## Determination of the biaxial strain in the (10-10) plane at which Zn4CdS5 (R3m) attains a specified strain normal to the plane

For Zn4CdS5 (R3m), the biaxial strain in the (10-10) plane is to be found at which the strain normal to the plane equals 1.21 % within 0.20 %. Runs are made with Stillinger-Weber in LAMMPS. Only the settings -2.4, -1.2, +1.2 and +2.4 % can be used for runs.

Starting at +1.2 %, the calculation yields −1.12 %. Because a crystal that is stretched in a plane usually gets thinner across it, a value that is too low indicates on which side the search should continue. Accordingly, −2.4 % is tried next, and 2.39 % is obtained. From a straight line through the two latest points, the target is expected at about −1.2 %. A run at −1.2 %, the nearest possible setting, gives 1.16 %. The target of 1.21 % is thus reached within the tolerance, and the search ends here.